### Finding the share of Sc replaced by Al at which ScN (rock salt) reaches a given transverse speed of sound

We seek the share of Sc replaced by Al at which ScN (rock salt) has a transverse speed of sound of 6.737 km/s. A deviation of 0.060 km/s is accepted. The transverse speed of sound is calculated with PET-OMAD-S+D3(BJ), using UPET. Only the settings 0, 25, 50, 75 and 100 % can be computed. Values between them are not available.

The first run, at 25 %, gives 6.335 km/s. So far the value is too low. To learn which way to go, we calculate at 50 % as well. This gives 6.708 km/s. The result is close enough to 6.737 km/s. The search is complete after two runs.